## Matching a target transverse speed of sound within crystals of space group Cm that contain arsenic

Target: a transverse speed of sound of 3.05 km/s, within 0.06 km/s. Candidates: 12 crystals of space group Cm that contain arsenic. I calculate them one by one with PBEsol, in VASP 6.6.1.

Each candidate's volume per atom, taken from earlier calculations, is shown below.

```
candidate    volume per atom (Å³)
AlGaIn2As3P                 24.67
Al4Sb3As                    27.62
As2PN5                      10.60
AlIn2AsP2                   24.47
GaIn2As2P                   25.31
Al4As2PN                    18.51
Mg6Sb3As                    24.65
Al2In3SbAs4                 27.16
Al3InSbAs3                  25.65
Al2Ga3AsP4                  20.73
Al4As3P                     22.27
In3SbAsP                    29.21
```

Earlier results for crystals of space group Cm that contain arsenic show that those with a larger volume per atom mostly have a lower transverse speed of sound. I use this to choose candidates.

First candidate: Al4As2PN. Result: 3.48 km/s. The result is above the target, so the next pick has a larger volume per atom. That is Al4As3P, with 22.27 Å³, and it gives 3.41 km/s. That is above the target. Next is GaIn2As2P, with a larger volume per atom of 25.31 Å³. Result: 2.51 km/s. A linear estimate gives a volume per atom of about 23.49 Å³. Among the remaining candidates, AlIn2AsP2 is closest with 24.47 Å³. It gives 2.77 km/s. I found no match. From the results so far and the rule behind the search, the crystal I want should have a volume per atom between 22.27 Å³ and 24.47 Å³, but none of the untried candidates falls in that range. The closest was AlIn2AsP2, at 2.77 km/s.